To find which of 13 crystals of space group I4/mmm that contain silicon has an elastic constant C12 of 110.0 GPa within 5.0 GPa, calculations with PBEsol in VASP 6.6.1 were carried out candidate by candidate. Earlier calculations have provided the volume per atom for each candidate. These values are given below.

```
candidate  volume per atom (Å³)
SrCu2Si2                  16.88
LuOs2Si2                  16.11
LuRu2Si2                  15.91
SrAu2Si2                  19.39
Re2Si                     13.44
ScCu2Si2                  14.29
LaRh2Si2                  17.13
ThNi2Si2                  15.50
CaRh2Si2                  16.35
NbSi2                     14.47
SrAg2Si2                  19.56
ZrNi2Si2                  13.43
SrCo2Si2                  15.93
```

For crystals of space group I4/mmm that contain silicon, earlier results indicate that the elastic constant C12 is mostly lower where the volume per atom is larger. This was taken into account when the candidates were chosen. The search was begun with SrAg2Si2, for which 33.5 GPa was obtained. Too low a result led to the choice of a crystal with a smaller volume per atom, namely CaRh2Si2 (16.35 Å³), which yielded 107.6 GPa. At 107.6 GPa, the result for CaRh2Si2 meets the target, and the search was concluded after two runs.